Finding the biaxial strain in the (001) plane that gives HfTi5N6 (P2/m) a target volume per atom

Calculations with PBEsol in VASP are used to find out at which biaxial strain in the (001) plane the volume per atom of HfTi5N6 (P2/m) equals 9.26 Å³, to within 0.02 Å³. The set of settings for which runs can be carried out is fixed to -3.6, -2.4, -1.2 and 0 %.

The starting point is 0 %, and the result there is 9.68 Å³.

Because stretching a crystal usually gives it more volume, and the value so far is too high, the workflow moves to −2.4 %. This run gives 9.39 Å³.

From the last two runs, a linear estimate puts the target at about −3.5 %. The run is made at −3.6 %, the nearest available setting, and gives 9.25 Å³.

The search is complete after three runs, because this value is within the tolerance.